This section determines which biaxial strain in the (001) plane brings the band gap of SrTiO3 (cubic perovskite) to 1.67 eV within 0.01 eV, using PBEsol in FLEUR MaX-R8.1. Calculations are available only at 0, +1.5, +3 and +4.5 %.

The initial run is made at +1.5 % and gives 1.76 eV. This is too high, and a single run does not show which direction lowers it, so a second run is made at +3 %. It gives 1.69 eV. Moving further in the same direction, to +4.5 %, gives 1.64 eV. The search ends without a suitable setting. The target 1.67 eV lies between the results for the neighbouring settings +3 % and +4.5 %, but neither falls within the tolerance. The closest is +3 %, with 1.69 eV, and a straight line between the two results reaches the target at about +3.6 %.

All runs described in this section are collected in the following table, in the order in which they were performed.

```
strain (%)  band gap (eV)
1.5                  1.76
3                    1.69
4.5                  1.64
```